Search over pressure for the volume per atom of AlGa2N3 (P3m1)

Goal: find the pressure at which the volume per atom of AlGa2N3 (P3m1) reaches 10.72 Å³, within 0.03 Å³. Calculated with PET-OMat-S in UPET 0.3.1. The available settings are 0, 3, 6, 9 and 12 GPa. Nothing in between can be run.

First calculation at 9 GPa gives 10.86 Å³. The result is too high. From physics, pressure lowers the volume per atom. So the search goes to 12 GPa. It gives 10.71 Å³. This meets the target of 10.72 Å³. Done after two runs.